# Choosing among crystals of space group C2/m by Young's modulus

Which of 11 crystals of space group C2/m has a Young's modulus of 340.8 GPa, to within 10.0 GPa? The Young's modulus is calculated for one candidate at a time, with PET-OMat-S in UPET.

Earlier calculations have already provided the mean nearest-neighbour distance for all the candidates, which are listed here.

```
candidate	mean nearest-neighbour distance (Å)
ZrHf3N4	2.256
TaNb4N5	2.176
CsLiAu2S2	2.554
Ta2MnCrW2	2.658
Li2CoRhO4	2.005
FeCo3Ni3Pt	2.536
Ge3Pb	2.574
SnPb4Se4S	3.031
TaNbV2C4	2.147
Ta4Co7Ag	2.495
RbKLa2S4	3.017
```

Previous work on crystals of space group C2/m shows that a larger mean nearest-neighbour distance mostly comes with a lower Young's modulus, which gives us a sensible order in which to try the candidates. We start with SnPb4Se4S. Its Young's modulus is calculated to be 59.6 GPa. Since the value is too low, we try ZrHf3N4, whose mean nearest-neighbour distance is smaller at 2.256 Å. The result is 341.7 GPa. That matches the target of 340.8 GPa within the tolerance, and the search is complete after two runs.